## Search among crystals that contain hafnium by elastic constant C11

Using UPET and PET-OMat-S, the elastic constant C11 of 8 crystals that contain hafnium is calculated one candidate at a time until a value of 266 GPa within 7 GPa is found.

For each candidate, the mean nearest-neighbour distance has been obtained in earlier calculations. The values are as follows.

| candidate | mean nearest-neighbour distance (Å) |
|---|---|
| HfTaNbN3 (P3m1) | 2.21 |
| LaHfTaO6 (P312) | 2.07 |
| HfZnO3 (R-3) | 2.05 |
| Hf2CoCuGe2 (R3m) | 2.50 |
| BaHfAl2O6 (R3) | 2.00 |
| Hf2Ti2VN5 (I4mm) | 2.12 |
| HfFePdSi2 (I-4m2) | 2.45 |
| HfNiGe (P6_3mc) | 2.51 |

Earlier results for crystals that contain hafnium show that those with a larger mean nearest-neighbour distance mostly have a lower elastic constant C11. For crystals that contain hafnium, this is used to guide the choice.

A value of 284 GPa is calculated for the first candidate, HfZnO3.

A larger mean nearest-neighbour distance is sought because the last value is too high. The candidate Hf2Ti2VN5 (2.12 Å) is taken and gives 452 GPa.

The value obtained for Hf2Ti2VN5 moved in the wrong direction, so the mean nearest-neighbour distance alone does not decide the outcome. Further candidates are calculated. With the result too high, HfNiGe is calculated next, as its mean nearest-neighbour distance of 2.51 Å is larger. The value obtained is 263 GPa.

The target of 266 GPa is met, so this is the crystal that was looked for.